We have 16 crystals of space group P3m1 to choose from. We want one with a Fermi velocity of 4.958 ×10⁵ m/s, give or take 0.200 ×10⁵ m/s. Each candidate is calculated in turn with PBEsol in GPAW. Here is the mean atomic mass of each candidate. These values are already known.

| candidate | mean atomic mass (u) |
|---|---|
| MnSnBiN | 99 |
| AgInTe2 | 119 |
| InAgAuPd | 132 |
| NiTeSe | 88 |
| VMnBiAs | 97 |
| CuAgPdBi | 122 |
| TaVN2 | 65 |
| Mn2SeS | 55 |
| HfTeO | 107 |
| Ni2AgRh | 82 |
| ZnSiAs2 | 61 |
| CrWN2 | 66 |
| MnMoH | 51 |
| NbRuN | 69 |
| Zn2AsI | 83 |
| HfMoN | 96 |

Among crystals of space group P3m1, a higher mean atomic mass mostly goes with a higher Fermi velocity, according to earlier results. That helps us pick the next candidate. First candidate: Mn2SeS. Its Fermi velocity is 1.762 ×10⁵ m/s. This is too low, so we go to a crystal with a higher mean atomic mass. That is HfMoN, with 96 u. Its result is 5.748 ×10⁵ m/s. From the last two results, a straight line points to a mean atomic mass of roughly 88 u. We take NiTeSe, with 88 u, as the closest. It gives 5.508 ×10⁵ m/s. A straight line through the last two results puts the target at a mean atomic mass of about 70 u. Of the crystals left, NbRuN comes nearest, at 69 u. It gives 4.248 ×10⁵ m/s. A linear estimate through the last two points gives a mean atomic mass of about 80 u. Among the remaining crystals, Ni2AgRh is nearest (82 u). We get 2.126 ×10⁵ m/s. Ni2AgRh moved us away from the target. The mean atomic mass alone does not decide the result. The search continues. We are below the target. So we look for a higher mean atomic mass. Zn2AsI, at 83 u, gives 5.070 ×10⁵ m/s. This is the crystal we were looking for.